The search covers 8 crystals of space group P6_3/mmc. Target: a maximum zone-centre phonon frequency without LO shift of 220.62 cm⁻¹, within 6.00 cm⁻¹. Each candidate is calculated in turn, with PBE+D3(BJ) in Quantum ESPRESSO.

Below, each candidate appears with its known mean atomic mass.

```
candidate  mean atomic mass (u)
InSe                      96.90
InS                       73.44
Ge                        72.63
InTe                     121.21
MgO                       20.15
Sn                       118.71
GaSe                      74.35
GaS                       50.89
```

Earlier results cover crystals of space group P6_3/mmc. In these, the maximum zone-centre phonon frequency without LO shift is mostly lower where the mean atomic mass is higher. The search uses this as a guide. The first candidate is GaSe. Its maximum zone-centre phonon frequency without LO shift comes out at 302.45 cm⁻¹. Too high. InSe, with a higher mean atomic mass of 96.90 u, comes next. It yields 224.38 cm⁻¹. This is the crystal sought. The search ends after two runs.